### Search over the thickness of a film with (001) faces for a specified mean nearest-neighbour distance in VPt2 (Immm)

At what thickness of a film with (001) faces does the mean nearest-neighbour distance of VPt2 (Immm) reach 2.6597 Å, to within 0.0020 Å? This is answered with a series of MEAM calculations in LAMMPS 22 Jul 2025. The permitted settings are fixed at 4.2, 8.4, 12.6 and 16.9 Å, and no other values can be requested.

At 12.6 Å, the initial run yields 2.6861 Å.

Since the value is too high and one run gives no sense of direction, 4.2 Å is tried next. The result is 2.6588 Å.

The result is close enough to 2.6597 Å, and the search stops here after two runs.